This section shows how the thickness of a film with (110) faces needed for a surface energy of 2.986 J/m² in Mo (bcc) can be found by calculation. We accept a deviation of 0.001 J/m² and use PET-OMAD-S in UPET. It should be kept in mind that runs are possible at 6.7, 11.2, 15.7 and 20.1 Å and at no other settings.

We begin at 6.7 Å and obtain 3.069 J/m². Since the first run sat at the edge of the available settings and its value was too high, the remaining settings all lie on one side. Of these, 15.7 Å is tried next and gives 2.989 J/m². The change went the right way but fell short. A further step, to 20.1 Å, yields 2.986 J/m². Since this value is close enough to the target of 2.986 J/m², the search is complete. It took three runs.

For reference, every run from the preceding steps is collected in the following table, in the order of execution.

```json
[
  {"thickness (Å)": 6.7, "surface energy (J/m²)": 3.069},
  {"thickness (Å)": 15.7, "surface energy (J/m²)": 2.989},
  {"thickness (Å)": 20.1, "surface energy (J/m²)": 2.986}
]
```